Calculations with PBEsol in VASP 6.6.1 are used to find the biaxial strain in the (0001) plane that gives TiTaSi2 (R-3m) a mean nearest-neighbour distance of 2.5197 Å, with a tolerance of 0.0006 Å. Runs are available at -3, -2, -1 and 0 % and at no intermediate or further settings.

Starting at 0 %, the calculated value is 2.5228 Å. It is known that stretching a crystal usually moves its atoms apart. With the current value too high, this points to -2 % as the next setting. The run gave 2.5149 Å. A straight line through the last two runs reaches the target at about -0.8 %. The nearest available setting is -1 %, which gives 2.5195 Å. This meets the target within the tolerance. The search stops here, with three runs made in total.